**Tuning the volume per atom of Al5SbAs4 (R3m) by strain along [0001] under uniaxial stress**

Calculations with PBEsol in VASP are used to find the strain along [0001] under uniaxial stress that gives Al5SbAs4 (R3m) a volume per atom of 24.25 Å³, with a tolerance of 0.02 Å³. Runs are available at -0.8, 0, +0.8 and +1.6 % and at no intermediate or further settings.

The first run, at 0 %, gives 24.13 Å³.

The result so far is too low. Since stretching a crystal usually gives it more volume, the next run used +1.6 %, which gave 24.36 Å³.

From the last two runs, a linear estimate gives roughly +0.83 %. The next run is therefore at +0.8 %, the nearest possible setting, and gives 24.24 Å³.

This is within the tolerance, so the search ends after three runs.